**Searching crystals of four elements for a target transverse speed of sound**

Which of 9 crystals of four elements has a transverse speed of sound of 2.15 km/s, within 0.09 km/s? We calculate the transverse speed of sound candidate by candidate with PET-OMat-S in UPET. Earlier calculations give the volume per atom for every candidate, as the following table shows.

| candidate | volume per atom (Å³) |
|---|---|
| HfTi7Si7Ge (Pm) | 15.40 |
| Sc3AlGa2N6 (Cm) | 12.65 |
| Ga5InAs2P4 (Cm) | 22.67 |
| ZrCr3CN3 (P3m1) | 9.34 |
| ZrHf5CN5 (Cm) | 11.90 |
| ZnCd2Te2Se (Imm2) | 31.78 |
| Zn3Cd2TeS4 (R3m) | 24.15 |
| AlFeAsN (P3m1) | 15.79 |
| AlInAuAs3 (Cm) | 25.99 |

Among crystals of four elements, a larger volume per atom has mostly gone together with a lower transverse speed of sound in earlier results, and the search makes use of this.

1. We start with ZnCd2Te2Se. The calculation gives 1.75 km/s.
2. The result lies below the target. We move to a smaller volume per atom and choose AlInAuAs3 (25.99 Å³), which yields 1.18 km/s.
3. With AlInAuAs3 we move away from the target despite its volume per atom. We keep searching. Since the result is too low, we go to a smaller volume per atom: Ga5InAs2P4, at 22.67 Å³, gives 3.02 km/s.
4. From a linear estimate through the last two points, the target lies at a volume per atom of about 24.24 Å³. Zn3Cd2TeS4, at 24.15 Å³, comes closest and returns 2.11 km/s.

That is within the tolerance, so the search has found its crystal.